## Finding the biaxial strain in the (0001) plane that gives GaIn3Se3S (P3m1) a wanted mean nearest-neighbour distance

For GaIn3Se3S (P3m1), we look for the biaxial strain in the (0001) plane that brings the mean nearest-neighbour distance to 2.5404 Å, within 0.0020 Å. Each setting is calculated with LDA, using SIESTA. The calculations are limited to -4.5, -3, -1.5 and 0 %, and no other settings are possible.

Starting at 0 %, the value comes out as 2.5636 Å. The value so far is too high. Since stretching a crystal usually moves its atoms apart, the next setting should lie on the side that corrects this, so the next run uses −3 %. It gives 2.5390 Å. Since this lies within the tolerance, the setting is accepted and the search ends.